# CaGa2 (P6_3/mmc): setting density by biaxial strain in the (0001) plane

Goal: find the biaxial strain in the (0001) plane at which the density of CaGa2 (P6_3/mmc) reaches 4.61 g/cm³, within 0.01 g/cm³. Calculations with r2SCAN in the unnamed plane-wave code. The grid of settings is fixed at -1, 0, +1 and +2 %, so every run has to use one of these.

Run 1: 0 %, result 4.73 g/cm³.

As stretching a crystal usually lowers its density, a value that is too high calls for a step toward +2 %. That run gives 4.61 g/cm³.

Close enough to the target of 4.61 g/cm³. Search finished.